At what share of Te replaced by Se does the volume per atom of Te (P3_121) reach 35.6 Å³, within 0.4 Å³? This is determined by calculations with rVV10 in the unnamed code. The available settings are limited to 0, 33.3, 50, 91.7 and 100 %, and no runs can be made at other values.

At 91.7 %, the first calculation yields 27.5 Å³. The value is too low, but a single run does not indicate the direction. A second run at 33.3 % gives 32.2 Å³. Going further in the same direction, to 0 %, gives 35.7 Å³. This agrees with the target of 35.6 Å³ within the tolerance. The search stops. An interpolation between the runs places the exact target of 35.6 Å³ at about 0.95 %.